## Finding a target formation energy among crystals that contain indium

Which of the 12 crystals that contain indium reaches a formation energy of −0.5472 eV/atom, within 0.0400 eV/atom? The candidates are calculated in turn with PET-OMat-S+D3(BJ), using UPET. The candidates and their known mean atomic mass are as follows.

```
candidate,structure,mean atomic mass (u)
YAlInN3,P2_1,45
Ga3InS6,P1,52
Al2In2AsP3,Pm,56
In4TeSe2S,R3m,97
CsInP2S6,Imm2,50
AlGaIn2Se3S,P3m1,74
Sc2AlInN4,P4/mmm,36
In2Bi2Te3Se3,Cm,127
In2IBr,Amm2,109
In4SbAsP2,Pm,90
InSb3Te5Se,Pm,120
ScAlIn2N4,R3m,45
```

Among crystals that contain indium, a higher mean atomic mass has mostly been found together with a higher formation energy in earlier results. The search makes use of this. Starting with ScAlIn2N4, the formation energy is found to be −0.7316 eV/atom. The value is below the target, which points to a higher mean atomic mass. Accordingly, Al2In2AsP3 (mean atomic mass 56 u) is calculated and gives −0.3247 eV/atom. A straight line through the last two results puts the target at a mean atomic mass of about 50 u. Of the remaining candidates, CsInP2S6 comes nearest (50 u), and it gives −0.5847 eV/atom. Since this is within the tolerance, this crystal is the one that was looked for.